The question is simple: for which pressure does the lattice parameter a of TiN (rock salt) come to 4.2109 Å, within a margin of 0.0030 Å? Calculations with MEAM in LAMMPS supply the answer. Any answer has to come from a short list, since runs are available at 0, 3, 6, 9 and 12 GPa and nowhere in between.

At 0 GPa, the starting point, the result is 4.2390 Å.
At this point the value is too high. It is well established that pressure usually shortens the lattice parameters, so 6 GPa is the sensible next step. It gives 4.2097 Å.
Close enough to the target of 4.2109 Å, that result ends the search.
To hit 4.2109 Å exactly, interpolation between the runs suggests a setting of about 5.75 GPa.